### The share of La replaced by Sc at which LaP (rock salt) reaches a given density

Task: find the share of La replaced by Sc at which LaP (rock salt) has a density of 5.21 g/cm³, within 0.09 g/cm³. The runs use PET-OMAD-S in UPET 0.3.1. The choice of setting is limited to 0, 25, 50, 75 and 100 %.

The calculation at 100 % comes first. It gives 3.49 g/cm³. Run one used an end setting and came out too low. That leaves settings on one side only. Next is 50 %, which gives 4.43 g/cm³. A linear estimate from the last two runs gives about 9 %. The closest setting we can use is 0 %. The result is 5.24 g/cm³. This is within the tolerance of the target value. We stop here after three runs.

For reference, the table below shows each run in turn.

```
share replaced (%)  density (g/cm³)
100                            3.49
50                             4.43
0                              5.24
```